One at a time, 8 crystals that contain osmium are calculated with PBE in FLEUR until one has a minimum direct gap of 0.79 eV, within 0.09 eV. Before these calculations, each structure was relaxed using PBEsol.

Each candidate's mean atomic mass is known beforehand. The values are as follows.

| candidate | structure | mean atomic mass (u) |
|---|---|---|
| Ba2OsH6 | Fm-3m | 52.3 |
| Mg2OsH6 | Fm-3m | 27.2 |
| Sr2OsH6 | Fm-3m | 41.3 |
| OsGe | P2_13 | 131.4 |
| OsSi | P2_13 | 109.2 |
| Ca2OsH6 | Fm-3m | 30.7 |
| OsAs2 | Pnnm | 113.4 |
| Ru3OsP8 | C2/m | 61.8 |

In earlier results for crystals that contain osmium, the minimum direct gap was mostly smaller where the mean atomic mass was higher. This rule, limited to crystals that contain osmium, informs the selection. First candidate: Mg2OsH6. It gives 3.35 eV. Above the target, so the search moves to a higher mean atomic mass. OsGe, with 131.4 u, gives 0.41 eV. On a linear estimate the target needs a mean atomic mass of about 117.9 u. Among the remaining candidates, OsAs2 is closest at 113.4 u. Its result is 0.95 eV. The search has come to an end with no match for 0.79 eV. Judging by the results and the rule behind the search, the mean atomic mass ought to be between 113.4 u and 131.4 u. None of the untried candidates sits in that band. Of those tried, OsAs2 was nearest, with 0.95 eV.